At which biaxial strain in the (001) plane does the in-plane stress of LaSb (rock salt) reach 1.4 GPa, within 0.3 GPa? Calculations with PBE in VASP are used to answer this question. Calculations are available only at the following settings: -2, -1, +1 and +2 %.

At +2 %, the starting point, the calculation returns 2.4 GPa. It is well established that more stretching needs more tensile stress. As the current result was too high, the setting -1 % was the sensible next choice, and it returned -1.5 GPa. A straight line through the previous two results meets the target at approximately +1.2 %. Running at the nearest available setting, +1 %, gives 1.3 GPa. The value is acceptably close to 1.4 GPa, and no further runs are required.

The table below lists every run described above, in the order in which the runs were carried out.

| strain (%) | in-plane stress (GPa) |
|---|---|
| 2 | 2.4 |
| -1 | -1.5 |
| 1 | 1.3 |